## Finding a crystal with a chosen minimum direct gap among crystals that contain lithium

In this example we had 11 crystals that contain lithium and wanted to find one with a minimum direct gap of 1.3 eV, within 0.1 eV. We calculated the minimum direct gap with SCAN in VASP, one candidate at a time. Before these calculations, the crystal structures had been relaxed with PBEsol. We already had the mean atomic mass of all candidates, as shown in the table below.

\begin{tabular}{lrr}
\hline
candidate & structure & mean atomic mass (u) \\
\hline
Na3LiS4 & P3m1 & 25.52 \\
Cs2LiGaCl6 & Fm-3m & 55.52 \\
LiTaO3 & Cmcm & 47.18 \\
LiTaO3 & R3c & 47.18 \\
Na4LiF5 & R-3m & 19.39 \\
Li2H2SeO5 & P2\_1 & 17.49 \\
NaLiC2 & Imm2 & 13.49 \\
LiSn2BiO6 & R3 & 54.93 \\
KLiBi2O6 & R32 & 56.00 \\
LiInAsCl & R3m & 58.03 \\
LiZnAgS2 & I-4m2 & 48.86 \\
\hline
\end{tabular}

We used a trend seen in earlier results for crystals that contain lithium: those with a higher mean atomic mass mostly had a smaller minimum direct gap. This guided which candidate we picked.

We began with Na3LiS4 and obtained a minimum direct gap of 1.6 eV. The last value was too high, so we looked for a higher mean atomic mass. With 47.18 u, LiTaO3 (Cmcm) fit, and it gave 4.2 eV. The calculation for LiTaO3 (Cmcm) moved away from the target. This went against the rule of thumb, so the mean atomic mass did not tell the whole story. The search continued. We were above the target. Following the rule of thumb, we tried LiInAsCl, whose mean atomic mass of 58.03 u is higher. The result was 1.2 eV. Its result fell within the tolerance of the target, and we ended the search after three runs.